Among 8 crystals of space group C2/c, we search for one whose minimum direct gap equals 2.475 eV to within 0.100 eV. Each candidate is calculated in turn with PBE in SIESTA. For each candidate, the table below lists the volume per atom obtained in earlier calculations.

```
candidate  volume per atom (Å³)
SrC2                     19.685
Zr3HfSe8                 24.495
Al2O3                    11.882
Zr3HfO8                  11.540
Ga2O3                    13.510
Zr3HfS8                  20.992
NaVO3                    14.624
Ba2ZnO3                  17.991
```

Earlier results for crystals of space group C2/c show that those with a larger volume per atom mostly have a smaller minimum direct gap. This trend guides the choice among the candidates.

1. Starting with Zr3HfSe8, we obtain a minimum direct gap of 0.723 eV.
2. Being below the target, this result leads us to Ba2ZnO3, which has a smaller volume per atom of 17.991 Å³. The calculation returns 2.804 eV.
3. A straight line through the last two results puts the target at a volume per atom of about 19.019 Å³. Among the remaining candidates, SrC2 comes nearest, at 19.685 Å³, and it gives 2.479 eV.

This crystal is therefore the one being looked for, and the search stops.